# Which of the crystals of two elements has the wanted elastic constant C12?

The aim is to find, among 11 crystals of two elements, a crystal whose elastic constant C12 is 92.2 GPa within 5.0 GPa. We calculate one candidate after another, using LDA in VASP. The following table summarises what earlier calculations tell us about the volume per atom of each candidate.

| candidate | structure | volume per atom (Å³) |
|---|---|---|
| TiZn | CsCl type | 14.425 |
| NbO | Pm-3m | 12.319 |
| CdF2 | fluorite | 12.514 |
| AlN | rock salt | 8.109 |
| MgTl | CsCl type | 22.798 |
| SiGe | P3m1 | 20.930 |
| ZnS | wurtzite | 18.688 |
| Fe2Ni | I4/mmm | 10.386 |
| HfO2 | rutile | 12.094 |
| TiGe | rock salt | 16.358 |
| Ga2Au | antifluorite | 18.254 |

Within crystals of two elements, earlier results show the volumes per atom and elastic constants C12 mostly moving in opposite directions, with a larger volume per atom usually meaning a lower elastic constant C12. This is what guides our choice. For the first candidate, AlN, the calculation gives 173.3 GPa. Too high, so we move to a larger volume per atom and try TiGe (16.358 Å³). Its result is 42.8 GPa. A straight line through the last two results puts the target at a volume per atom of about 13.235 Å³. Of the candidates left, CdF2 comes nearest (12.514 Å³), and it gives 90.5 GPa. So CdF2 is the crystal we were looking for, with 90.5 GPa, found after three runs.